I looked for the biaxial strain in the (001) plane at which CaSe (rock salt) has a band gap of 1.722 eV, allowing 0.008 eV either way, and used LDA in CP2K for every run. Runs can be done at -1.2, 0, +1.2 and +2.4 % and at no other setting.

I began with a run at 0 % and got 1.784 eV. The result lies above the target, but one run says nothing about the direction, so I added a run at +1.2 %. That gave 1.828 eV. Following a straight line through the last two runs leads to about -1.7 %. The nearest available setting, -1.2 %, gave 1.722 eV. Since this lies within the tolerance, no further runs were needed. The search took three runs in total.

For reference, here are all of these runs in the order they were carried out.

| strain (%) | band gap (eV) |
|---|---|
| 0 | 1.784 |
| 1.2 | 1.828 |
| -1.2 | 1.722 |